### Adjustment of strain along [001] under uniaxial stress to set the mean nearest-neighbour distance of Ga3InSbAs3 (Cm)

This section finds, by PBEsol calculations in GPAW, the strain along [001] under uniaxial stress at which the mean nearest-neighbour distance of Ga3InSbAs3 (Cm) comes within 0.0008 Å of 2.5164 Å. Calculations are available only at 0, +1.5, +3 and +4.5 %.

Starting at +4.5 %, the value obtained is 2.5219 Å. The result is too high. The next setting, +3 %, was taken on the side indicated by the fact that stretching a crystal usually moves its atoms apart. It gave 2.5164 Å. The deviation from the target 2.5164 Å is within the tolerance, so the search stops here.